The pressure at which the lattice parameter b of ZrGeO4 (Cmmm) reaches 6.6854 Å, within 0.0040 Å, is sought by calculations with PW91 in Quantum ESPRESSO. No settings other than 0, 1.5, 3, 4.5 and 6 GPa were considered in the runs.

The first calculation, at 3 GPa, results in 6.7058 Å. The result is too high, and pressure usually shortens the lattice parameters. The next setting is therefore 4.5 GPa, for which 6.6873 Å is obtained. The target is thus met within the tolerance after two runs.